Among 10 crystals of space group P3m1 that contain tellurium, we look for a band gap of 1.1 eV, within 0.1 eV. Calculations with B3LYP in VASP 6.6.1 test the candidates one after another. All structures come from an earlier relaxation with PBEsol.

For every candidate, the mean atomic mass is known in advance:

```
candidate     mean atomic mass (u)
Mg2CdTe2Se                      83
CdHg2Te2Se                     141
ZnHg2Te3                       142
Cd2TeS                          96
Zn2Hg2Te2SeS                   112
MgHg2Te3                       135
Zn2CdTe2Se                      96
LiInTe2                         94
BeHg2Te3                       132
CdHg2Te3                       149
```

A rule from earlier results applies to crystals of space group P3m1 that contain tellurium. Those with a higher mean atomic mass mostly have a smaller band gap. So the mean atomic mass guides the choice.

We start with ZnHg2Te3. The result is 0.7 eV.

That is too low. So a crystal with a lower mean atomic mass comes next: BeHg2Te3, whose mean atomic mass is 132 u. It gives 1.1 eV.

Close enough. This is the crystal with a result near 1.1 eV, and no more candidates are needed.